**Crystals of 5 elements: search by minimum direct gap**

This search goes through 11 crystals of 5 elements until one reaches a minimum direct gap of 4.7 eV within 0.2 eV. Calculations use mBJ in VASP, one candidate at a time. Structure relaxation was done earlier, with r2SCAN. The mean atomic mass is available for each candidate beforehand:

```
candidate           mean atomic mass (u)
BaNaTiNbO6 (F-43m)                 39.71
NaZnCO3F (P-6m2)                   23.91
ZrTiSnPb3O9 (Cm)                   68.23
Y2Sc2AlInN6 (P2/m)                 41.13
SrCaNbGaO6 (I-4)                   38.63
MgAg2SnTe3S (Cc)                   96.70
LaAgPbTeO6 (F-43m)                 67.76
MgHfCdGeO6 (R3)                    48.38
YTaNbInO8 (P2)                     50.46
KSrZrNbO6 (P4/nmm)                 40.68
ZnCu2SnSe3S (P1)                   72.52
```

In earlier results for crystals of 5 elements, the minimum direct gap is mostly smaller where the mean atomic mass is higher. The search relies on this within these crystals.

Starting with ZrTiSnPb3O9, we obtain a minimum direct gap of 3.6 eV.

The result is below the target. We move to a lower mean atomic mass and try YTaNbInO8 (50.46 u), which gives 4.6 eV.

The search therefore ends here, with this crystal as the one sought.